This search targets a maximum zone-centre phonon frequency without LO shift of 1162.8 cm⁻¹, within 1.0 cm⁻¹, for SiO2 (I-42d), varying the biaxial strain in the (110) plane. All runs use HSE06 in the unnamed plane-wave code. Runs can be performed at 0, +1.5, +3 and +4.5 %, and at no other setting.

At 0 %, the first run yields 1154.0 cm⁻¹. The first run used the extreme setting at one end of the available range, and its value was already too low. Only settings on one side of it could therefore raise the value, and the next run used +1.5 %, which gave 1159.9 cm⁻¹. Moving further in the same direction, the next run at +3 % gives 1167.0 cm⁻¹, since the last step was not sufficient. Neither +1.5 % nor +3 % gives a result within the tolerance of the target value, although the target of 1162.8 cm⁻¹ lies between their results and no setting lies between them. The best available result is 1159.9 cm⁻¹, at +1.5 %. By linear interpolation, the target would be reached near +2.1 %.